# Finding the right shear strain between [001] and [110] for the minimum direct gap of MgO (rock salt)

The question was at which shear strain between [001] and [110] the minimum direct gap of MgO (rock salt) reaches 4.30 eV, to within 0.01 eV. I've tried to answer it with PBEsol calculations in SIESTA. Bear in mind that the only settings available for runs are 0, +1.5, +3 and +4.5 %.

At 0 %, the starting point, the result was 4.43 eV. The first run used a setting at one end of the range, and its result was too high. That leaves only the settings on one side, so I tried +1.5 % next, which gave 4.37 eV.

A linear estimate from the last two points puts the target at roughly +3.3 %, so the next run was at +3 %, the closest available setting, giving 4.30 eV. That falls within the tolerance, so no further runs were needed.